## Li3Bi (I4/mmm): share of Bi replaced by Sb required for a given band gap

Calculations with PBEsol in the unnamed plane-wave code were used to find at which share of Bi replaced by Sb the band gap of Li3Bi (I4/mmm) came to 0.387 eV, within 0.020 eV. Calculations could be carried out only at 0, 33.3, 66.7 and 100 %.

At 66.7 %, the starting point, the result was 0.581 eV. Because the value was too high and the direction of change was not yet known, 33.3 % was tried next, with a result of 0.474 eV. A linear estimate from the last two runs gave about 6 %, and the calculation was therefore made at 0 %, the nearest setting, yielding 0.377 eV. This lay within the tolerance, and no further settings were tried.